Among 9 crystals that contain zinc, we look for one with a formation energy of -0.698 eV/atom, within 0.090 eV/atom, calculating each candidate separately with MACE-MPA-0 in MACE.

The mean nearest-neighbour distance of each candidate is known from earlier calculations and is listed below.

| candidate | structure | mean nearest-neighbour distance (Å) |
|---|---|---|
| Zn2CdS3 | P3m1 | 2.38 |
| ZnCdO2 | P4/mmm | 2.29 |
| SrZnS2 | R-3m | 2.73 |
| MgZn3Sn2O8 | R-3m | 2.03 |
| La2ZnGaNi8 | P-6m2 | 2.53 |
| SrNdTaZnO6 | F-43m | 2.16 |
| ZnIn2GeO6 | I4/m | 1.96 |
| Th2Zn17 | R-3m | 2.66 |
| ZnAl4CdO8 | C2/m | 1.89 |

For crystals that contain zinc, earlier results suggest that the mean nearest-neighbour distance and the formation energy tend to rise together. Candidates with a larger mean nearest-neighbour distance are therefore expected to have a higher formation energy.

Calculating Th2Zn17 first gives a formation energy of -0.225 eV/atom. Since the value is too high, we turn to La2ZnGaNi8, with a smaller mean nearest-neighbour distance of 2.53 Å. The result is -0.377 eV/atom. Next comes ZnCdO2, whose mean nearest-neighbour distance of 2.29 Å is closest to the linear estimate of 2.26 Å. Its result is -1.195 eV/atom. A linear estimate based on the last two results points to a mean nearest-neighbour distance of about 2.44 Å, and Zn2CdS3, the nearest remaining candidate at 2.38 Å, yields -0.732 eV/atom. The result is close enough to -0.698 eV/atom, so this crystal is the one the search was looking for.